Target: a formation energy of -0.310 eV/atom, within 0.070 eV/atom, among 11 crystals of space group Pm that contain nitrogen. Candidates are calculated sequentially with PBE in VASP. For reference, the table below lists the volume per atom of every candidate, taken from earlier calculations.

```json
[
  {"candidate": "GaInAsN", "volume per atom (Å³)": 19.568},
  {"candidate": "Ta2Nb4C3N3", "volume per atom (Å³)": 11.239},
  {"candidate": "YSc4AlN6", "volume per atom (Å³)": 11.678},
  {"candidate": "TaNb2CN2", "volume per atom (Å³)": 11.777},
  {"candidate": "Lu2Y2N3F3", "volume per atom (Å³)": 14.597},
  {"candidate": "AlGa3In2N6", "volume per atom (Å³)": 12.966},
  {"candidate": "GaIn3N4", "volume per atom (Å³)": 14.944},
  {"candidate": "Ta4NbWCN5", "volume per atom (Å³)": 11.544},
  {"candidate": "Al4In4P3N5", "volume per atom (Å³)": 16.651},
  {"candidate": "Ta3Nb3C4N2", "volume per atom (Å³)": 12.024},
  {"candidate": "Nb3Al2GaN8", "volume per atom (Å³)": 13.974}
]
```

The search draws on a trend seen in earlier results for crystals of space group Pm that contain nitrogen, where a larger volume per atom mostly comes with a higher formation energy. The first candidate is Ta2Nb4C3N3, with a calculated formation energy of -0.720 eV/atom. The last result is short of the target, so the search moves to AlGa3In2N6, which has a larger volume per atom (12.966 Å³). It returns -0.350 eV/atom. With this result inside the tolerance, the crystal sought has been found.